Task: among 13 crystals that contain nitrogen, find one with an effective hole mass of 0.9 mₑ, within 0.1 mₑ. I compute one candidate at a time, using PBE in GPAW 26.7.0.

I start from the band gaps calculated earlier for each candidate.

```
candidate          band gap (eV)
Y2ScAlN4 (I4/mmm)          0.484
Sc2AlInN4 (Cmmm)           0.961
YAl3P2N2 (Cm)              0.766
InBN2 (R-3m)               0.417
Si4GePbN8 (I-4)            1.672
ZrTi5N4O6 (Cm)             1.676
SrZn2N2 (P-3m1)            0.477
Sc3AlIn2N6 (P3m1)          1.533
KSbN2O8 (R-3)              2.308
YAl3PN3 (Cm)               1.229
Zn2SiSnN4 (Pc)             1.217
HfSi2GeN4O2 (P1)           3.718
ScInN2 (C2)                1.176
```

Among crystals that contain nitrogen, a larger band gap has mostly gone with a larger effective hole mass in earlier results. This guides my choice.

1. The first calculation, for Si4GePbN8, gives 1.5 mₑ.
2. Too high. Moving to a smaller band gap, the next choice is YAl3P2N2 (0.766 eV), which yields 0.5 mₑ.
3. A linear estimate gives a band gap of about 1.128 eV. Among the remaining candidates, ScInN2 is closest with 1.176 eV. It gives 0.7 mₑ.
4. Linear estimate: the target lies near a band gap of 1.586 eV. The closest remaining candidate is Sc3AlIn2N6 (1.533 eV), which gives 0.9 mₑ.

This crystal meets the target. Done after four runs.